Among 13 crystals of space group Cm that contain oxygen, we look for one with a minimum direct gap within 0.100 eV of 2.462 eV. Calculations with PBE in Quantum ESPRESSO are run for one candidate at a time. For each candidate the formation energy is already known from earlier calculations:

```
candidate   formation energy (eV/atom)
MgZrTa2O8                       -2.882
Y2SiGeO7                        -2.889
YAlO3                           -3.082
La3LuO6                         -3.412
RbLaZrHfO6                      -3.217
CdSnO3                          -1.359
MgSiO3                          -2.471
ZrHf3O8                         -3.428
Hf2Si2SO7                       -2.788
Sc3GaO6                         -3.013
La2LuAlO6                       -3.242
MgSn5O6                         -1.426
HfSi2GeO8                       -2.407
```

The choice is guided by earlier results for crystals of space group Cm that contain oxygen, in which a higher formation energy mostly comes with a smaller minimum direct gap.

The first candidate is Y2SiGeO7, with a minimum direct gap of 4.440 eV.

The value exceeds the target, which points to a crystal with a higher formation energy. MgSn5O6 has -1.426 eV/atom, and its calculation gives 1.688 eV.

The result is below the target. We therefore turn to a crystal with a lower formation energy, namely HfSi2GeO8 (-2.407 eV/atom), and obtain 3.703 eV.

The search therefore ends without a match. Taken together, the results so far and the rule that guided the search place the formation energy of the wanted crystal between -2.407 eV/atom and -1.426 eV/atom, yet none of the untried candidates falls in that range. The nearest value came from MgSn5O6, at 1.688 eV. This conclusion rests on three runs.